Our question is simple to state: what biaxial strain in the (110) plane brings the density of In2CdO4 (spinel) to 6.783 g/cm³, to within 0.009 g/cm³? Calculations with CHGNet 0.3.0 in the chgnet package will tell us. Runs are available at -3, -2, -1 and 0 % and at no other settings.

The first run, at 0 %, gives 6.653 g/cm³. It helps to recall that stretching a crystal usually lowers its density. With the value too low, this points us toward −1 %, which gives 6.717 g/cm³. From a linear estimate through the last two runs we get about −2.0 %, so we run at the nearest available setting, −2 %. It gives 6.780 g/cm³. This result is close enough to the target, so the search stops after three runs.